Which of the crystals of space group P4/nmm that contain bismuth has the wanted elastic constant C13

Let's find which of 12 crystals of space group P4/nmm that contain bismuth reaches an elastic constant C13 of 78 GPa, within 1 GPa. The elastic constant C13 of each candidate comes from PBEsol in VASP, one at a time.

The table below lists the volume per atom for every candidate, taken from earlier calculations.

\begin{tabular}{lr}
\hline
candidate & volume per atom (Å³) \\
\hline
MgTlBi & 29.536 \\
CsZnBi & 34.554 \\
MgInBi & 27.887 \\
InBi & 29.288 \\
RbZnBi & 32.164 \\
NaMgBi & 28.477 \\
LiMgBi & 22.660 \\
CsMgBi & 37.386 \\
RbMgBi & 35.084 \\
NbSiBi & 19.102 \\
KCdBi & 32.959 \\
KMgBi & 33.004 \\
\hline
\end{tabular}

Earlier results for crystals of space group P4/nmm that contain bismuth show that those with a larger volume per atom mostly have a lower elastic constant C13. That gives us a way to choose the next candidate.

First we calculate KCdBi. The result is 13 GPa. We're under the target, so the next candidate should have a smaller volume per atom. NbSiBi has 19.102 Å³, and it comes out at 78 GPa. This result falls within the tolerance, which makes this crystal the one being looked for.